The question is at which share of Na replaced by K the volume per atom of Na3SbS4 (I-43m) reaches 26.71 Å³, within 0.30 Å³. Calculations with r2SCAN in GPAW 26.7.0 are used to answer it. No settings other than 0, 33.3, 66.7 and 100 % can be run.

Starting at 0 %, the calculation returns 23.06 Å³.

The opening run, at an outermost setting, returned a value below the target. All remaining candidates lie on one side of it. The search continues with 66.7 %, which gives 26.74 Å³.

The target of 26.71 Å³ is thus met within the tolerance. The search ends after two runs.

By interpolating between the runs, a value of precisely 26.71 Å³ is expected near 66.2 %.